Which of 12 crystals that contain arsenic has a minimum direct gap of 4.79 eV, within 0.20 eV? Candidates were calculated one at a time with optB88-vdW in CP2K. Relaxation of the structures had been done with r2SCAN, ahead of the calculations listed here.

The table below lists the known mean atomic mass of each candidate.

\begin{tabular}{lrr}
\hline
candidate & structure & mean atomic mass (u) \\
\hline
AlGa4As5 & R3m & 68 \\
Ga5AsP3N & Imm2 & 53 \\
Au3AsSe3 & R3c & 129 \\
Al2GaAsP2 & P3m1 & 43 \\
Cu3AsSe3 & R3c & 72 \\
Rb2KAsF6 & Fm-3m & 40 \\
AlGa5As4P2 & Pmm2 & 61 \\
Ba3As2O8 & R-3m & 53 \\
Al2In3As5 & R3m & 77 \\
Al4GaAs5 & Cm & 55 \\
Al5GaAs6 & Cm & 55 \\
Sr6BiAsN2 & Fm-3m & 84 \\
\hline
\end{tabular}

Previous results for crystals that contain arsenic indicated that the minimum direct gap mostly fell as the mean atomic mass rose, those with a higher mean atomic mass having a smaller minimum direct gap. The search followed this.

Al5GaAs6 came first and gave a minimum direct gap of 1.51 eV.

The result was too low. Next came Rb2KAsF6, with a lower mean atomic mass of 40 u, which gave 4.66 eV.

This one fell within the tolerance and was taken as the result of the search for 4.79 eV.